The aim was to identify, among 14 crystals of space group I4mm that contain molybdenum, a crystal whose elastic constant C12 is 112.8 GPa to within 8.0 GPa, with each candidate calculated in turn by MACE-MPA-0 in MACE 0.3.16.

Table entries below give the mean nearest-neighbour distance of each candidate as known from earlier calculations.

| candidate | mean nearest-neighbour distance (Å) |
|---|---|
| MoSiGe | 2.6207 |
| TaMo3Si4Ge4 | 2.6393 |
| Ta3MoSi4Ge4 | 2.6893 |
| CoNiMo | 2.5359 |
| Sr3VMoO7 | 2.1193 |
| TaNbMoC3 | 2.1764 |
| ZrHfMoN3 | 2.2071 |
| ZrTiMoN3 | 2.1119 |
| Sr3HfMoO7 | 2.1835 |
| W4Mo3 | 2.6658 |
| CoNi2Mo2 | 2.5119 |
| AlFeMo | 2.4989 |
| TiCu2AgMo | 2.7127 |
| ZrVMoN3 | 2.0732 |

The choice among the candidates is guided by earlier results for crystals of space group I4mm that contain molybdenum, in which a larger mean nearest-neighbour distance mostly came with a lower elastic constant C12.

The first candidate is W4Mo3, with a calculated elastic constant C12 of 216.1 GPa. As the result is too high, TiCu2AgMo was taken next because of its larger mean nearest-neighbour distance, 2.7127 Å, and it gives 112.9 GPa. Since this lies within the tolerance, this crystal is the one that was looked for, and two runs were needed in all.